Which of 14 crystals of space group R-3m has a volume per atom of 32.11 Å³, within 0.80 Å³? To answer this, we calculate the volume per atom with PBEsol in VASP 6.6.1, one candidate at a time. For each candidate we already know the mean atomic mass, as the following table shows.

| candidate | mean atomic mass (u) |
|---|---|
| InAu3O2 | 123.0 |
| ErTlTe2 | 156.7 |
| LiAl2AuPd4 | 85.4 |
| SiSn4 | 100.6 |
| Ge3Sn3N8 | 49.0 |
| LuZrN2 | 73.6 |
| CaPbF4 | 53.9 |
| Lu2Zn17 | 76.9 |
| CoIrSi2Ge2 | 75.4 |
| Ti2VB6 | 23.5 |
| RbGdSe2 | 100.2 |
| MgRe4O8 | 69.0 |
| Y2ScAlN4 | 38.2 |
| YAgO2 | 57.2 |

Among crystals of space group R-3m, earlier results show a general pattern: where the mean atomic mass is higher, the volume per atom is mostly larger as well. This helps guide the search.

1. The search starts with YAgO2, which gives 16.14 Å³.
2. That is too low, so the next candidate should have a higher mean atomic mass: InAu3O2, at 123.0 u. It gives 18.88 Å³.
3. Below the target: a higher mean atomic mass is needed, and ErTlTe2, at 156.7 u, gives 32.54 Å³.

This matches the target within the tolerance, so this crystal is the one we were looking for.